We screen 10 crystals of space group P-43m for a minimum direct gap of 2.05 eV, within 0.20 eV, calculating one candidate after another with HSE06@PBE in GPAW. Structural relaxation preceded these calculations and was done with PBEsol. Each candidate's mean atomic mass is already available, as listed below.

```
candidate,mean atomic mass (u)
Na3CaYSe4,57.1
GaAl3As4,56.3
Al4Sb3P,63.0
Si3SnC4,31.4
Zr3GeO8,39.5
Al3InAs4,61.9
LiAlH4,6.3
Al3BN4,18.5
Mg3Ag2Te4,88.8
Ga4SbP3,61.7
```

Among crystals of space group P-43m, a higher mean atomic mass has mostly gone with a smaller minimum direct gap in earlier results. The search uses this as a guide.

The first candidate is Ga4SbP3, with a minimum direct gap of 1.04 eV. This is too low, so a crystal with a lower mean atomic mass is next: GaAl3As4, at 56.3 u. It gives 2.01 eV. The result meets the target of 2.05 eV within tolerance, and the search ends with this crystal after two runs.